The pressure is sought at which Rb (bcc) has a volume per atom of 60.19 Å³, with a tolerance of 2.00 Å³. Calculations with PBEsol in ABINIT decide the question. Runs can be performed at 0, 1.5, 3, 4.5 and 6 GPa, and at no other setting.

A first calculation at 0 GPa returns 86.17 Å³. The current result is too high, and pressure lowers the volume per atom. The search therefore moves to 3 GPa. Result: 54.99 Å³. The runs at 0 GPa and 3 GPa bracket the target, so 1.5 GPa, lying between them, is calculated next and gives 64.14 Å³. The search ends without a setting within the tolerance. The neighbouring settings 1.5 GPa and 3 GPa give results on either side of 60.19 Å³. The nearest result is that of 1.5 GPa, 64.14 Å³. A straight line between the two results gives the target at approximately 2.1 GPa.